Among 12 crystals of three elements, which one reaches a longitudinal speed of sound of 8.2 km/s within 0.1 km/s? The longitudinal speed of sound is calculated for a single candidate at a time, using MACE-MPA-0 in MACE. For each candidate, the volume per atom is available from previous calculations and is listed below.

| candidate | structure | volume per atom (Å³) |
|---|---|---|
| CsBaI3 | Cmcm | 54.975 |
| SnSb2O6 | P-31m | 14.861 |
| Mn3GaCo4 | I4/mmm | 11.971 |
| K5Sr2Sb3 | I4/mmm | 41.863 |
| CrMo2N3 | R32 | 9.420 |
| Co21Pt2B6 | Fm-3m | 10.081 |
| Hf3Si3N8 | R3 | 11.601 |
| ZnNi2Pt3 | C2/m | 13.749 |
| Mg2TeSe | R3m | 30.603 |
| GdAgS2 | R3m | 26.618 |
| CdPbSe2 | R-3m | 26.654 |
| Sr3SiO | Pm-3m | 25.706 |

Within crystals of three elements, earlier results show the volumes per atom and longitudinal speeds of sound mostly moving in opposite directions, with a larger volume per atom usually meaning a lower longitudinal speed of sound. This is what guides our choice. We start with SnSb2O6, which gives 5.0 km/s. The result is below the target, so we pick a crystal with a smaller volume per atom. CrMo2N3, at 9.420 Å³, gives 8.2 km/s. So this is the crystal in question, and no further candidates need to be checked.